This memo records a search for the pressure at which SiSn3O8 (Cmmm) reaches an effective hole mass of 1.499 mₑ, give or take 0.006 mₑ. All runs use PBE in VASP. Runs are available only at 0, 5, 10, 15 and 20 GPa.

At 0 GPa the result is 1.572 mₑ.

The first run was at the end of the setting range, and its value was too high. With only one direction left, I moved to 10 GPa, which gave 1.500 mₑ. That is within tolerance, so I stopped there.